Using VASP 6.6.1 with SCAN+rVV10, we search for the shear strain between [11-20] and [0001] at which the band gap of GaN (wurtzite) equals 2.10 eV, allowing 0.01 eV. Runs can be performed at 0, +1.5, +3 and +4.5 %, but not at any intermediate setting.

The first calculation, at 0 %, yields 2.24 eV. Starting from an extreme setting, the first result came out too high. This leaves the settings on one side only, and the next run, with +3 %, yields 2.15 eV. Fitting a straight line to the last two runs gives about +4.7 %. Running at +4.5 %, the nearest setting, yields 2.10 eV. This lies within the tolerance, which completes the search.